Using SevenNet 0.13.0 and SevenNet-l3i5, the formation energy is calculated for candidates from a set of 13 crystals of space group C2/m, one at a time, until a value within 0.0800 eV/atom of -1.9981 eV/atom is found.

The candidates and their mean nearest-neighbour distance, as obtained in earlier calculations:

| candidate | mean nearest-neighbour distance (Å) |
|---|---|
| Si4Ge | 2.3798 |
| In2Ge2O7 | 1.8366 |
| Sb4PClO4 | 2.2821 |
| SrRuO3 | 2.1385 |
| HfTa2C3 | 2.2422 |
| Sr4NbBiO8 | 2.1970 |
| Co2NiSn2S2 | 2.3163 |
| LuGaO3 | 2.0036 |
| Ti3CN2 | 2.1307 |
| Sc2Ge3Te3Se3 | 2.7836 |
| Mg2Cu3O5 | 1.9897 |
| Sr2MgB2S6 | 2.1048 |
| MgZn2CdSn2O8 | 2.0492 |

Earlier results for crystals of space group C2/m show that those with a larger mean nearest-neighbour distance mostly have a higher formation energy. This guides the choice of candidates.

The search begins with Sr4NbBiO8, which gives -2.4356 eV/atom.

To raise the result, Co2NiSn2S2 is chosen, whose mean nearest-neighbour distance is larger (2.3163 Å). Its value is -0.3764 eV/atom.

Assuming a linear relation between the last two points gives 2.2223 Å. The remaining candidate closest to this in mean nearest-neighbour distance is HfTa2C3 (2.2422 Å). Its value is -0.8013 eV/atom.

Search terminated without result. From the results so far and the search rule, the sought crystal should have a mean nearest-neighbour distance between 2.1970 Å and 2.2422 Å. None of the untried candidates falls in this interval. Closest value obtained: -2.4356 eV/atom, for Sr4NbBiO8.